The question was at which biaxial strain in the (001) plane the volume per atom of GaInAsP (P-4m2) reaches 24.16 Å³, to within 0.03 Å³. I've tried to answer it with PBEsol calculations in VASP. We can run at -0.75, 0, +0.75 and +1.5 %, but not at anything in between or beyond those.

Starting at -0.75 %, I obtained 23.78 Å³.

So far the value had come out too low. As stretching a crystal usually gives it more volume, the sensible next step was 0 %, and that run gave 23.96 Å³.

A straight line through the last two runs reaches the target at about +0.83 %. The nearest available setting is +0.75 %, which gave 24.14 Å³.

That falls within the tolerance, so no further runs were needed.

The table below gathers all of those runs, in the order they were made.

```
strain (%),volume per atom (Å³)
-0.75,23.78
0,23.96
0.75,24.14
```